We determine, with rigid-ion Morse in LAMMPS, the biaxial strain in the (100) plane at which ZrGeO4 (I4_1/a) attains a mean nearest-neighbour distance of 1.810 Å to within 0.001 Å. Calculations are available only at -1.6, -0.8, 0, +0.8 and +1.6 %.

At 0 %, the result is 1.815 Å. The current value is too high, and stretching a crystal usually moves its atoms apart. The search therefore moves to -0.8 %, with 1.812 Å. The last two results, joined by a straight line, meet the target near -1.33 %. At -1.6 %, the closest available setting, the value is 1.809 Å. With this result within tolerance, the search for 1.810 Å ends.